The target is a density of 7.89 g/cm³ for NbWSe3S (P3m1), within 0.02 g/cm³. I varied the biaxial strain in the (0001) plane and calculated each setting with PBE+D3(BJ) in VASP. At the moment the only settings I can compute are -3, -2, -1 and 0 %.

Starting at 0 %, I got 7.62 g/cm³. Right now the value is too low. Since stretching a crystal usually lowers its density, I moved to -2 %. The value there is 7.88 g/cm³. This one is within the tolerance. The search is finished.